# Finding the pressure that gives W3MoSi8 (C2/m) a target lattice parameter b

At what pressure does W3MoSi8 (C2/m) reach a lattice parameter b of 3.1897 Å, within 0.0020 Å? I worked it out with PBEsol calculations in VASP 6.6.1. For this I'm restricted to runs at 0, 2.5, 5 and 10 GPa.

I started at 10 GPa and got 3.1554 Å. The current value is too low. I went to 5 GPa because pressure usually shortens the lattice parameters, and that run returned 3.1772 Å. A straight line through the last two runs reaches the target at about 2.1 GPa. The nearest setting I can use is 2.5 GPa, which gives 3.1888 Å. That is within the tolerance, so I stopped there.